Finding the share of Te replaced by S that gives Sb4Te3Se3 (C2/m) a chosen lattice parameter c

The question is this. At which share of Te replaced by S does the lattice parameter c of Sb4Te3Se3 (C2/m) reach 6.913 Å, within 0.020 Å? We answer it with calculations using PBEsol+D3 in SIESTA 5.4.2. Runs can only be made at 0, 33.3, 66.7 and 100 %.

At 66.7 %, the starting point, the value comes out as 6.965 Å. We are above the target so far. To learn which way to go, we calculate at 0 % as well, which gives 7.167 Å. The direction was wrong. A run on the opposite side, at 100 %, gives 6.843 Å. The settings 66.7 % and 100 % are neighbours, and the target of 6.913 Å lies between their results. Neither result is within the tolerance, though. The closest is 66.7 %, with 6.965 Å. A straight line between the two results reaches the target at about 81 %.